For RuS2 (Pa-3), the pressure giving a lattice parameter a of 5.5006 Å within 0.0040 Å is searched for, using PBEsol as implemented in Quantum ESPRESSO. The settings considered here are restricted to 0, 3, 6 and 9 GPa.

The first run, at 0 GPa, yields 5.5782 Å.

It is known that pressure usually shortens the lattice parameters. With the current value too high, the calculation was therefore repeated at 6 GPa, which yielded 5.5262 Å.

A linear estimate from the last two runs places the target near 9.0 GPa. The closest setting available is 9 GPa, and it yields 5.5025 Å.

With this value, the target of 5.5006 Å is met within the tolerance, so the search was ended after three runs.